# Finding the strain along [001] under uniaxial stress that gives FeSi (P2_13) a set minimum optical phonon frequency

For FeSi (P2_13), the strain along [001] under uniaxial stress that gives a minimum optical phonon frequency of 205.32 cm⁻¹, within 0.40 cm⁻¹, is sought with PBE calculations in VASP. Only the settings 0, +0.8, +1.6 and +2.4 % are available for runs.

The first run, at +1.6 %, gives 202.59 cm⁻¹. That is too low, and one run does not show which way to go. A second run at 0 % gives 208.09 cm⁻¹.

A straight line through the last two runs reaches the target at about +0.81 %. The nearest available setting, +0.8 %, gives 205.40 cm⁻¹. The result lies within tolerance, and the search is complete after three runs.

The table below lists each run in the order it was made.

\begin{tabular}{lr}
\hline
strain (\%) & min. optical phonon at Γ (cm⁻¹) \\
\hline
1.6 & 202.59 \\
0 & 208.09 \\
0.8 & 205.40 \\
\hline
\end{tabular}